Here the question is which of 12 films that contain sulfur gives an electron affinity of 3.02 eV. A deviation of 0.10 eV is allowed. The electron affinity is calculated candidate by candidate, using revPBE in GPAW. The crystal structures were relaxed beforehand with PBE.

Earlier calculations give the band gap of each candidate. The table lists them.

| candidate | crystal structure | film | band gap (eV) |
|---|---|---|---|
| SrMgS2(001) | – | 12 Å, Mg at the surface | 1.891 |
| CuInS2(110) | I-42d | 7.9 Å | 0.700 |
| InAgS2(110) | I-42d | 8.4 Å | 1.237 |
| SrS(001) | – | 12 Å, Sr at the surface | 2.686 |
| MgPbSeS(11-20) | R3m | 8.1 Å | 2.000 |
| Zn3CdS4(11-20) | – | 8 Å, S at the surface | 2.355 |
| Mg2Zn8Se5S5(11-20) | – | 8 Å, Se at the surface | 2.553 |
| CoSbS(001) | P2_13 | 11.7 Å | 0.191 |
| Mg2Zn8Te5S5(11-20) | – | 8 Å, Te at the surface | 2.396 |
| NaBiSeS(11-20) | R3m | 8.3 Å | 1.793 |
| NaYS2(11-20) | R-3m | 8.0 Å | 2.538 |
| BaSrS2(001) | – | 12 Å, Ba at the surface | 2.291 |

For films that contain sulfur, earlier results link two properties. When the band gap is larger, the electron affinity is mostly smaller. The search follows this trend. NaYS2(11-20) is calculated first. The result is 2.41 eV. The value falls short. So the search moves to a smaller band gap. Next is MgPbSeS(11-20), with 2.000 eV. It yields 3.08 eV. This is the crystal we were looking for.